Among 11 crystals that contain ruthenium, one with a formation energy of −2.5904 eV/atom, within 0.1000 eV/atom, was sought. Each candidate was calculated in turn with MACE-MPA-0 in MACE.

For each candidate, the mean nearest-neighbour distance from earlier calculations is given here.

```
candidate	mean nearest-neighbour distance (Å)
NiPdRu6Si4 (Pm)	2.44
CoPdRu2Si8 (R3m)	2.39
Sr2ScRuO6 (C2/m)	2.10
Co3PdRuSi10 (Imm2)	2.33
CuRu (P3m1)	2.61
Al2CoRu (Heusler)	2.54
TiAlRu (I4mm)	2.61
Ba2ZrRuO6 (P4/mmm)	2.22
Co2NiRu2Si10 (R3m)	2.36
NbRuPb2O6 (P4/mbm)	2.12
CrRuAs2 (Pmc2_1)	2.45
```

Among crystals that contain ruthenium, a larger mean nearest-neighbour distance mostly went with a higher formation energy in earlier results, and the search made use of this.

The search began with Al2CoRu, whose formation energy came out as −0.6505 eV/atom.

The result was above the target, and the next candidate was chosen with a smaller mean nearest-neighbour distance. This was NbRuPb2O6 (2.12 Å), which gave −1.6813 eV/atom.

The value exceeded the target, so the search moved to a smaller mean nearest-neighbour distance, taking Sr2ScRuO6 (2.10 Å). It gave −2.6226 eV/atom.

With this, the crystal matching −2.5904 eV/atom had been found, after three runs.